### Net spin moment per atom across crystals that contain iron: finding a crystal with a set value

Using GPAW 26.7.0 and PBEsol, the net spin moment per atom of 12 crystals that contain iron is calculated candidate by candidate until one reaches 0.565 μB within 0.040 μB. The volume per atom of each candidate is known from earlier calculations and is listed in the table below.

```
candidate	structure	volume per atom (Å³)
CrFeNi2	P4mm	10.66
Fe3Ge2	P-6m2	13.13
Ca2FeMoSi2	P-4m2	19.52
Fe5CuSe6	P-3m1	14.71
FeAu7	Fm-3m	16.83
FeW3	R-3m	14.72
FeCoNi2	Pmm2	10.66
MnIn2FeCu4	R-3m	13.97
Fe3Ni	P4/mmm	11.18
MnFe2Pd5Pt2	P4mm	14.10
ZrFe6Si5Ge	P-6m2	12.25
ScFe2	cubic Laves	13.45
```

Earlier results for crystals that contain iron show that those with a larger volume per atom mostly have a smaller net spin moment per atom. This guides the choice of the next candidate.

To start, we take MnIn2FeCu4, which gives 0.823 μB. Too high, then. Next is FeW3, whose volume per atom of 14.72 Å³ is larger, and it yields 0.548 μB. That result matches the target of 0.565 μB, and the search stops after two runs.